For NbAl4Ag2Mo (Pmm2), the biaxial strain in the (100) plane giving a density of 6.84 g/cm³ within 0.01 g/cm³ is sought by calculation (PET-MAD-S 1.6, UPET 0.3.1). Only the following settings are open for runs: -2.4, -1.6, -0.8 and 0 %.

At 0 % the first run gives 6.65 g/cm³.

So far the value is too low. The next run uses -1.6 %, chosen because stretching a crystal usually lowers its density. It gives 6.77 g/cm³.

The last two runs, joined by a straight line, put the target near -2.53 %. At -2.4 %, the nearest setting, the result is 6.84 g/cm³.

That meets the target 6.84 g/cm³ within tolerance. Search stopped after three runs.